### Worked solution: a target longitudinal speed of sound among crystals of space group I-4m2

Problem: which of 11 crystals of space group I-4m2 has a longitudinal speed of sound of 2.8 km/s, within 0.2 km/s? I calculate the longitudinal speed of sound with SevenNet-0 in SevenNet 0.13.0, one candidate at a time.

From earlier calculations, the candidates have the following mean nearest-neighbour distances.

| candidate | mean nearest-neighbour distance (Å) |
|---|---|
| YScP2O8 | 1.67 |
| VSbO4 | 2.01 |
| YTaSiGeO8 | 1.79 |
| LiFeSnO4 | 2.06 |
| SiGeSn2O8 | 1.78 |
| InAgAu2 | 2.97 |
| CoNiCu2 | 2.52 |
| TaVBi2O8 | 1.91 |
| In5Sb3P2 | 2.72 |
| ZrHfC2O8 | 1.54 |
| TaInSi2O8 | 1.72 |

In earlier results for crystals of space group I-4m2, the longitudinal speed of sound is mostly lower when the mean nearest-neighbour distance is larger. This tells me which candidate to try. I begin with YTaSiGeO8 and get a longitudinal speed of sound of 6.8 km/s. To bring the value down I need a larger mean nearest-neighbour distance, so I calculate InAgAu2 (2.97 Å) and find 2.8 km/s. The result is within the tolerance, so this is the crystal I wanted.